The task is to find the biaxial strain in the (001) plane that gives Ga5As3P2 (I-4m2) a volume per atom of 20.50 Å³ within 0.03 Å³. Each run is an LDA calculation in VASP. The set of possible settings is fixed: -2.4, -1.6, -0.8 and 0 %.

Starting at 0 %, the result is 21.07 Å³. So far the value is too high. The next setting follows from the fact that stretching a crystal usually gives it more volume, which points to -0.8 %. Its result is 20.88 Å³. A linear estimate from the last two points puts the target near -2.40 %. The closest setting that can be run is -2.4 %, and it gives 20.50 Å³. That meets the target within the tolerance, and the search ends there.